## Matching a desired band gap across crystals that contain tellurium

The aim was to identify, among 13 crystals that contain tellurium, a crystal whose band gap is 0.85 eV to within 0.03 eV, with each candidate calculated in turn by optB88-vdW in SIESTA 5.4.2. Table entries below give the volume per atom of each candidate as known from earlier calculations.

| candidate | structure | volume per atom (Å³) |
|---|---|---|
| Ti2PTe2 | R-3m | 22.8 |
| K2Te | antifluorite | 44.7 |
| MnBiTe3 | C2/m | 31.0 |
| Ni2TeS | Cm | 17.9 |
| SbTeI | P2_1/c | 38.7 |
| WMoTe2S2 | P3m1 | 22.3 |
| GaIn3Te2S2 | P3m1 | 30.8 |
| Sc2Ge2Te5 | P-3m1 | 29.4 |
| Bi2TeSeS | Pm | 30.5 |
| Cd5TeSe2S2 | I-4m2 | 29.3 |
| SiTe2 | CdI2 type | 29.4 |
| PtTeSe | P3m1 | 24.0 |
| GaAgTeSe | R3m | 26.2 |

The choice among the candidates is guided by earlier results for crystals that contain tellurium, in which a larger volume per atom mostly came with a larger band gap. We began with MnBiTe3, whose band gap comes out as 0.00 eV. The value lies below the target, and the next candidate, SbTeI, has a larger volume per atom of 38.7 Å³. It yields 0.87 eV. Since this lies within the tolerance, this crystal is the one that was looked for, and two runs were needed in all.